The strain along [100] under uniaxial stress at which the band gap of YTaSi2O8 (I-4m2) comes to 3.696 eV, within 0.006 eV, is sought. Calculations were performed with r2SCAN in VASP 6.6.1. The crystal structures had been relaxed with PBE before these calculations. No settings other than -2, -1, 0, +1 and +2 % were considered in the calculations.

A first run is made at 0 %. It gives 3.762 eV. The value is too high. Since one run does not show which way to go, a second run is made at -1 %. It gives 3.793 eV. By a linear estimate from the last two runs, the target lies at about +2.1 %. The run is made at the nearest available setting, +2 %, and gives 3.698 eV. This value lies within the tolerance, so the search was concluded after three runs.

A complete record of the runs, arranged in the order in which they were made, is given in the table below.

| strain (%) | band gap (eV) |
|---|---|
| 0 | 3.762 |
| -1 | 3.793 |
| 2 | 3.698 |